**Screening of crystals of space group C2 by band gap**

Using G0W0@PBE in VASP, the band gap of 11 crystals of space group C2 is calculated one candidate at a time until one lies within 0.20 eV of 7.62 eV. Before these calculations, all structures had been relaxed with PBE.

For all candidates, the mean atomic mass is known in advance:

| candidate | mean atomic mass (u) |
|---|---|
| ScB3O6 | 17.3 |
| ScInSi2O7 | 29.8 |
| HfSi2O6 | 36.7 |
| SiGeO4 | 27.5 |
| ZrSnSe2S2 | 72.0 |
| LiTaNbAgO6 | 48.5 |
| AlGaN2O8 | 21.1 |
| GePb2O6 | 64.8 |
| YSc2Al2InN6 | 36.0 |
| Al5Sb2As2P | 55.9 |
| TiWBi2O8 | 64.8 |

Since earlier results for crystals of space group C2 mostly pair a higher mean atomic mass with a smaller band gap, the candidates are chosen accordingly.

The first candidate is GePb2O6, with a band gap of 0.53 eV. The value is too low, so we turn to ScB3O6, whose mean atomic mass is lower at 17.3 u. Its result is 7.56 eV. The crystal matches the target value 7.62 eV within the tolerance, which ends the search.